Choice of pressure for a target mean nearest-neighbour distance of Sb2CO5 (Imm2)

Target: a mean nearest-neighbour distance of 1.7287 Å for Sb2CO5 (Imm2), within 0.0006 Å. The pressure is varied, and each run is calculated with PBE+D3(BJ) in VASP 6.6.1. Only the settings 0, 1.5, 3 and 4.5 GPa are accessible to the calculations.

We start at 3 GPa and obtain 1.7207 Å. The current value is too low, and pressure usually brings the atoms closer together. The search therefore moves to 1.5 GPa, which yields 1.7244 Å. Fitting a straight line to the last two runs puts the target near -0.2 GPa. At 0 GPa, the nearest available setting, the result is 1.7284 Å. With the target of 1.7287 Å met within tolerance, no further run is needed. The search took three runs.